# Setting the biaxial strain in the (001) plane to obtain a target Fermi velocity for ZrS (P4/nmm)

We want to know the biaxial strain in the (001) plane for which the Fermi velocity of ZrS (P4/nmm) comes to 4.0 ×10⁵ m/s within 0.1 ×10⁵ m/s. Calculations with rev-vdW-DF2, carried out in CP2K, will tell us. For this task, the runs have been set up at -2.25, -1.5, -0.75 and 0 % and at no other settings.

A first run at 0 % gives a value of 4.9 ×10⁵ m/s. Since the first run already sat at an end of the range and came out too high, the search can only move the other way. -1.5 % gives 4.4 ×10⁵ m/s. A straight line through the last two runs reaches the target at about -2.70 %. The nearest available setting is -2.25 %, and it gives 4.0 ×10⁵ m/s. The value 4.0 ×10⁵ m/s at -2.25 % meets the target, so we stop here, having made three runs.